The question was which of 8 crystals that contain strontium came to a formation energy of -2.605 eV/atom, within 0.090 eV/atom. Candidates were calculated one after the other with MACE-MPA-0 in MACE. Known from previous calculations, the mean nearest-neighbour distance of the candidates was as follows.

| candidate | mean nearest-neighbour distance (Å) |
|---|---|
| Ba2SrSi6 (C2/m) | 2.70 |
| SrCaCd2O4 (P4/mmm) | 2.30 |
| SrGeSe3 (cubic perovskite) | 2.78 |
| BaSrHfPbO6 (Pmm2) | 2.23 |
| BaSrSn2Se6 (Imm2) | 2.83 |
| SrMgH4 (P4/mmm) | 2.24 |
| NaSrGa6 (P4/mmm) | 3.02 |
| BaSrTiRuO6 (P4_2/mmc) | 2.16 |

Previous results for crystals that contain strontium had shown that the formation energy was mostly higher where the mean nearest-neighbour distance was larger. This was used to pick candidates. Run 1 was on BaSrSn2Se6. The formation energy came to -0.912 eV/atom. To bring the value down toward the target, a smaller mean nearest-neighbour distance was tried: SrCaCd2O4, at 2.30 Å, which gave -1.855 eV/atom. The last result was above the target. Next was BaSrTiRuO6, chosen for its smaller mean nearest-neighbour distance of 2.16 Å, and it gave -2.576 eV/atom. That matched the target of -2.605 eV/atom within the tolerance, and the search among crystals stopped here.